To pin down the strain along [001] under uniaxial stress at which Na2CO3 (C2/m) had a minimum direct gap of 5.81 eV, within 0.01 eV, a series of HSE06@PBE runs was made in GPAW 26.7.0. All crystal structures had been relaxed beforehand using PBEsol. Only a fixed set of settings was available for the simulations: 0, +1, +2 and +3 %.

A first calculation at 0 % yielded 5.96 eV. An extreme setting opened the search and produced a value above the target. The next step therefore went the only way left, to +1 %, where the result was 5.91 eV.

The last two runs, joined by a straight line, pointed to roughly +3.0 %. At +3 %, the closest setting on offer, the result was 5.82 eV. With that, the target of 5.81 eV was met, and the search stopped.